Searching among crystals that contain calcium for a crystal with a chosen refractive index at 193 nm

Target for this search: a refractive index at 193 nm of 2.058, within 0.040, among 13 crystals that contain calcium. Candidates are calculated in turn with PBEsol in VASP.

Each candidate's band gap, taken from earlier calculations, appears in the following table.

| candidate | band gap (eV) |
|---|---|
| CaTa2Bi2O9 (I4/mmm) | 2.1 |
| Ca6SiSnO2 (P4/mmm) | 0.0 |
| Ca3SnO (Pm-3m) | 0.0 |
| Ca4H7F (P-43m) | 0.9 |
| CaHF (half-Heusler) | 4.5 |
| Ca12Si3SnO4 (Im-3m) | 0.0 |
| SrCaZr2O6 (P4/mmm) | 3.3 |
| CaHF (P4_222) | 3.2 |
| CaWS4 (I4_1/a) | 0.8 |
| CaF2 (fluorite) | 7.2 |
| CaMg2PN (P4/mmm) | 0.2 |
| CaH2 (fluorite) | 0.0 |
| Ca3SiO (Pm-3m) | 0.0 |

Guiding the choice is a rule from earlier results for crystals that contain calcium: a larger band gap mostly comes with a higher refractive index at 193 nm.

1. A first calculation on Ca6SiSnO2 yields 1.161.
2. Too low. Next is CaHF (half-Heusler), whose band gap of 4.5 eV is larger, with a result of 2.139.
3. From the last two results, a straight line points to a band gap of about 4.1 eV. Closest to that is SrCaZr2O6, with 3.3 eV, which gives 1.944.

After three runs, the search has not found the wanted crystal. The results so far, together with the rule that guided the search, place its band gap between 3.3 eV and 4.5 eV, yet none of the untried candidates falls in that range. The closest result came from CaHF (half-Heusler), with 2.139.